Sought: one of 11 crystals of two elements with a static permittivity of 6.5, within 0.4. Candidates are calculated one at a time with r2SCAN+D3(BJ) in the unnamed code.

Values of the minimum direct gap, taken from earlier calculations, are listed for all candidates.

```
candidate            minimum direct gap (eV)
BAs (zinc blende)                       3.45
SiO2 (I-42d)                            6.67
ZrO2 (I4_1/amd)                         4.72
SiO2 (C222_1)                           6.40
AlSb (wurtzite)                         1.44
Y2O3 (P-3m1)                            5.27
BN (zinc blende)                        9.62
SrO (P6_3/mmc)                          3.07
CaO (rock salt)                         4.57
GaP (zinc blende)                       2.48
Li2O (antifluorite)                     6.45
```

For crystals of two elements, earlier results link a larger minimum direct gap to a lower static permittivity in most cases. The choice follows this rule.

The first candidate is SrO, with a static permittivity of 9.2. Too high. Next is a crystal with a larger minimum direct gap: CaO, at 4.57 eV. It gives 13.5. Contrary to the rule of thumb, the result for CaO moved away from the target, which shows that minimum direct gap is not all that counts. Since the value is above the target, BN follows, its minimum direct gap of 9.62 eV being larger. It returns 6.9. This meets the target within the tolerance, so the search ends here with this crystal.